This memo covers a search through 10 crystals that contain molybdenum for a volume per atom of 9.443 Å³, with a tolerance of 0.300 Å³. I run AM05 calculations in SIESTA on one candidate at a time.

The table below gives the known mean atomic mass of each candidate.

| candidate | structure | mean atomic mass (u) |
|---|---|---|
| WMoO6 | P4/n | 47 |
| HfMoSi | Pnma | 101 |
| Ta5Mo3 | R32 | 149 |
| Ta3MoC4 | Pm-3m | 86 |
| CoMo | CsCl type | 77 |
| TiMoN2 | P3m1 | 43 |
| WMoN | R3m | 98 |
| MoC | rock salt | 54 |
| TiNbMo2N4 | Pmmm | 49 |
| MoAs2 | I4/mmm | 82 |

I picked the candidate using earlier results for crystals that contain molybdenum, where the volume per atom is mostly larger when the mean atomic mass is higher. I began with MoAs2. Its volume per atom comes out as 16.774 Å³. Since the result is above the target, I picked a crystal with a lower mean atomic mass: TiMoN2, at 43 u. It gives 9.649 Å³. This crystal meets the criterion, so I stopped after two runs.